Among 8 crystals of space group C2, a crystal with a band gap of 3.5 eV, within 0.1 eV, is sought. Candidates are calculated one after the other with PBE in CP2K 2026.2. Before the values were calculated, the structures were relaxed with PBEsol.

The following table gives the mean atomic mass, already known, for each candidate.

```
candidate,mean atomic mass (u)
Ga2CdSe2S2,67.70
AlGaP2O8,23.89
KCrAs2O7,32.08
TiSi2O6,22.23
LaYNb2O8,45.13
TiWSi2Ge2,72.19
LaScHf2O7,59.35
HfCdSi2O7,41.73
```

Earlier results for crystals of space group C2 show that those with a higher mean atomic mass mostly have a smaller band gap. This trend is used to guide the choice of candidates.

A first calculation was made for Ga2CdSe2S2, giving 1.8 eV. To bring the result up, a candidate with a lower mean atomic mass is needed. The next calculation is for LaYNb2O8, with a mean atomic mass of 45.13 u, and gives 3.5 eV. The search was completed after two runs: LaYNb2O8 gives 3.5 eV, within the tolerance.